### Tuning the strain normal to the plane of HfCo6Si2Ge4 (P-6m2) through the biaxial strain in the (11-20) plane

To find the biaxial strain in the (11-20) plane at which HfCo6Si2Ge4 (P-6m2) attains a strain normal to the plane of -0.770 %, within 0.100 %, we performed a series of MACE-MPA-0 calculations with MACE. Since runs are possible only at -2, -1, +1 and +2 %, the answer is restricted to these values.

At -1 %, the initial run gives 0.754 %.

It is known that a crystal that is stretched in a plane usually gets thinner across it. As the current result was too high, this pointed to +2 % as the next setting, and the run there gave -1.388 %.

Drawing a straight line through the last two points suggests that the target is reached at roughly +1.1 %. At the nearest available setting, +1 %, the calculation yields -0.712 %.

This is close enough to the target of -0.770 % to fall within the tolerance, which ended the search.

The following table reports each of these runs in turn, following the order in which they were performed.

| strain (%) | normal strain (%) |
|---|---|
| -1 | 0.754 |
| 2 | -1.388 |
| 1 | -0.712 |